The aim is to find the strain along [001] under uniaxial stress at which the density of Ta2NbW2C5 (C2/m) reaches 13.74 g/cm³ within 0.01 g/cm³. Each run uses PBEsol in GPAW 26.7.0. Only the settings -1.5, -0.75, 0, +0.75 and +1.5 % are available for calculation.

At +0.75 %, the first run yields 13.70 g/cm³. The search has so far given a value that is too low. We used the fact that stretching a crystal usually lowers its density to choose the next setting. That setting is −0.75 %. The result is 13.78 g/cm³. Drawing a straight line through the last two runs gives about 0.00 %. At 0 %, the nearest available setting, the result is 13.74 g/cm³. The target is met within the tolerance. The search ends with this run.